For ZnSbAsO (P4/nmm), the question is at which pressure the lattice parameter c reaches 8.722 Å, within 0.030 Å. Calculations with PBEsol in VASP answer it one run at a time. It helps to keep in mind that the calculations cover just 0, 3, 6 and 12 GPa, and nothing beyond these settings.

Starting at 0 GPa, the calculation returns 8.894 Å. It is known that pressure usually shortens the lattice parameters. Because the result obtained so far is too high, the next run uses 3 GPa, and it yields 8.725 Å. The value now falls within the accepted range around the target, so the search is complete after two runs.